### Matching the band gap of SrO (rock salt) to a target value through the pressure

At which pressure does the band gap of SrO (rock salt) come to 3.814 eV, within 0.004 eV? This is determined with r2SCAN in Quantum ESPRESSO. Relaxation of the structures had been carried out beforehand with PBEsol. Calculations are available for 0, 4, 8, 12 and 16 GPa only.

The first calculation, at 0 GPa, results in 3.822 eV. Since the value at the extreme setting was already too high, the search is limited to the settings on one side. 4 GPa is tried next and gives 3.801 eV. No setting meets the target. The neighbouring settings 0 GPa and 4 GPa give results on either side of 3.814 eV, but neither lies within the tolerance. The closer of the two is 0 GPa, with 3.822 eV. Linear interpolation between them reaches the target at about 1.5 GPa.